Finding the right pressure for a chosen volume per atom in La2BeSb2Te (P-6m2)

We want the pressure at which La2BeSb2Te (P-6m2) has a volume per atom of 39.1 Å³, to within 0.3 Å³, and we find it with PBE calculations in the unnamed code. The choice is limited to the settings that can actually be calculated, namely 0, 1.5, 3 and 6 GPa.

The search opens at 1.5 GPa, with a result of 37.5 Å³. Physics gives a clear hint here, since pressure lowers the volume per atom. As the value so far is too low, the next step is 0 GPa, which yields 39.1 Å³. That is close enough, and the search ends.